## Screening films with (110) faces that contain silver for a target work function

The task is to find, among 11 films with (110) faces that contain silver, a crystal whose work function is 4.82 eV within 0.06 eV. We use PBEsol in the unnamed plane-wave code and calculate one candidate after the other. The table below lists the mean nearest-neighbour distance for each candidate, taken from earlier calculations.

| candidate | crystal structure | film | mean nearest-neighbour distance (Å) |
|---|---|---|---|
| Ag3Au11Pt4(110) | – | 8 Å, Pt at the surface | 2.70 |
| SrAg2(110) | Imma | 10.1 Å | 2.90 |
| TiAl2Ag(110) | P4/mmm | 10.2 Å | 2.76 |
| Cu3Ag5Au(110) | – | 12 Å, Cu at the surface | 2.69 |
| Ag2O3(110) | Fdd2 | 8.1 Å | 1.87 |
| Al2CoAg(110) | P4/mmm | 6.0 Å | 2.51 |
| Ti4Al5Ag(110) | P4/mmm | 6.0 Å | 2.74 |
| Sc5Cd2NiAg2(110) | – | 9 Å, Cd at the surface | 2.78 |
| In4CuAg(110) | Cmme | 4.7 Å | 2.70 |
| AlCoAgPt(110) | F-43m | 8.6 Å | 2.56 |
| Li4Cd2AgHg(110) | – | 9 Å, Hg at the surface | 2.78 |

Earlier results tell us something useful here: among films with (110) faces that contain silver, the work function is mostly smaller when the mean nearest-neighbour distance is larger. The choice of candidates follows this trend. First we calculate Li4Cd2AgHg(110) and obtain 3.90 eV. Too low. Next is AlCoAgPt(110), whose mean nearest-neighbour distance is smaller, at 2.56 Å. Its result is 4.79 eV. That is close enough to the target of 4.82 eV, so the search ends with this crystal after two runs.